The aim is to find the strain along [0001] under uniaxial stress at which NbMoN2 (P6_3/mmc) has a density of 8.56 g/cm³, to within 0.01 g/cm³. Calculations use PBE in VASP 6.6.1. The available runs cover 0, +0.8, +1.6 and +2.4 % and no other settings.

The first run, at 0 %, gives 8.60 g/cm³. The current result is too high, and stretching a crystal usually lowers its density. The search accordingly continues with +0.8 % and obtains 8.57 g/cm³. With this, the target is met and the search is complete.